The goal is to find, among 12 crystals that contain lead, a crystal whose band gap is 3.56 eV to within 0.10 eV. The band gap was computed with HSE06 in VASP 6.6.1, candidate by candidate. The crystal structures were relaxed beforehand with a different method, PBE.

The mean atomic mass is already known for every candidate:

```
candidate,mean atomic mass (u)
HfPbSbN (P3m1),130.4
Sr3PbO (Pm-3m),97.2
Ba2ZrPbO6 (Fm-3m),66.9
TiPbTeO2 (P4/mmm),82.9
MgPbO2 (P4/nmm),65.9
ZrTiPb2O6 (Imm2),64.9
Ti2SnPb3O9 (P-3m1),65.3
Cs2Pb2I3Br3 (Pmmm),130.1
SnPb4Se5 (I4/mmm),134.2
Pb5Se4S (Immm),138.4
Ge2PbSe3 (P-3m1),98.2
SrTi2PbO6 (I4mm),48.7
```

Earlier results for crystals that contain lead show that a higher mean atomic mass mostly goes with a smaller band gap, so that's a useful guide for picking the next candidate.

The first candidate is TiPbTeO2, and its band gap comes out at 0.00 eV. Too low. Moving to a lower mean atomic mass, the next candidate is ZrTiPb2O6 (64.9 u), which gives 3.85 eV. Drawing a straight line through the previous two points, the target should be near a mean atomic mass of 66.3 u. The nearest remaining candidate is MgPbO2, at 65.9 u, which gives 2.84 eV. The value falls short, so the search moves to a lower mean atomic mass. Ti2SnPb3O9, with 65.3 u, comes out at 3.55 eV. This one meets the target of 3.56 eV, so the search ends here after four runs.